**Tuning the band gap of HfSeS (P3m1) through the biaxial strain in the (0001) plane**

The biaxial strain in the (0001) plane is varied until the band gap of HfSeS (P3m1) lies within 0.030 eV of 0.619 eV. The band gap is obtained with LDA in FLEUR MaX-R8.1. All crystal structures had previously been relaxed using PBE+D3(BJ). Only the settings -3, -1.5, 0, +1.5 and +3 % are available for calculation.

At −3 %, the first run yields 0.000 eV. At the starting setting, which lies at one end of the range, the value came out too low. All remaining candidates lie on one side of this setting. Of these, 0 % was run next. Its result is 0.396 eV.

A straight line through the last two runs reaches the target at about +1.7 %. The nearest available setting is +1.5 %, which gives 0.546 eV. A larger step in the same direction is needed. The run at +3 % gives 0.609 eV. The target is met within the tolerance. The search ends with this run.